### Search among crystals that contain zinc for a given minimum direct gap

We search 11 crystals that contain zinc for a minimum direct gap of 0.42 eV, within 0.07 eV. One candidate is calculated at a time, with PBEsol in the unnamed plane-wave code.

For each candidate, the formation energy is known from earlier calculations. The table shows these values.

| candidate | structure | formation energy (eV/atom) |
|---|---|---|
| ZnPb6Te7 | R-3m | −0.3223 |
| MgZnTe2 | P-4m2 | −0.5923 |
| ZnMoN2 | P6_3/mmc | −0.4082 |
| Zn2CdTe2Se | Cm | −0.4553 |
| ZnAlNO | Pmc2_1 | −1.5326 |
| ZnAlPSe | R3m | −0.6177 |
| MgZn5Se2S4 | P3m1 | −0.8587 |
| ZnGeO3 | R3c | −1.5859 |
| Mg5Zn3Se8 | R3m | −0.9281 |
| Zn2HgSe3 | P1 | −0.3880 |
| TiZnO3 | R-3 | −2.4632 |

The search relies on a rule for crystals that contain zinc. From earlier results, those with a higher formation energy mostly show a smaller minimum direct gap.

The search begins with MgZn5Se2S4, which gives 1.60 eV. Too high. We pick a candidate with a higher formation energy, ZnPb6Te7 (−0.3223 eV/atom). The result is 0.46 eV. This crystal meets the target of 0.42 eV. The search ends here.